Among 10 sheets that contain nitrogen, we look for one whose band gap comes to 2.9 eV, with a tolerance of 0.1 eV. We compute the band gap candidate by candidate, using PBEsol in the unnamed code.

Earlier calculations give the mean nearest-neighbour distance of each candidate, as listed below.

```
candidate,mean nearest-neighbour distance (Å)
Ge2BrN,2.16
Zr8IBrN8Cl6,2.31
VBiBr2N2,2.19
Sn2PNCl2,2.23
AlN,1.80
Hf4BrN4Cl3,2.28
GaN,1.84
GaAl3N4,1.80
Ti4BrN4Cl3,2.15
ZrTiTe2N,2.47
```

Earlier results show a trend for sheets that contain nitrogen. When their mean nearest-neighbour distance is larger, their band gap is mostly smaller, so I let this guide the choice.

We start with VBiBr2N2, whose band gap comes out at 0.5 eV. To raise the result, we look for a crystal with a smaller mean nearest-neighbour distance. AlN, at 1.80 Å, gives 3.0 eV. The search stops here, after two runs, because this crystal meets the target closely enough.